For Y2Sc3N5 (C2/m), the question is which share of Y replaced by Ga gives a band gap of 0.235 eV within 0.050 eV. It is answered with AM05 calculations, run in SIESTA 5.4.2. Structural relaxation had been done earlier, with PBEsol. Calculations can be run only at the settings 0, 25, 50, 75 and 100 %, so the answer has to be taken from among these values.

The result of the first run, at 0 %, is 0.000 eV. A result below the target from the first run, made at an extreme setting, leaves only one side of the range to explore. The search therefore moves to 25 %, where the value is 0.217 eV. This is within the tolerance of the target, so the search ends after two runs.